## The biaxial strain in the (001) plane required for a target density of In3TlBi3Sb (Amm2)

Calculations with r2SCAN in the unnamed code are used to find the biaxial strain in the (001) plane that brings the density of In3TlBi3Sb (Amm2) to 8.60 g/cm³, within 0.01 g/cm³. Calculations are available only at the following settings: -1.5, 0, +1.5 and +3 %.

A first run is made at 0 %. It gives 8.68 g/cm³. It is known that stretching a crystal usually lowers its density. As the value is too high, the search moves to +1.5 % and obtains 8.63 g/cm³. A straight line through the last two runs reaches the target at about +2.4 %. The nearest available setting, +3 %, gives 8.59 g/cm³. The value falls inside the tolerance around the target, 8.60 g/cm³, and the search ends.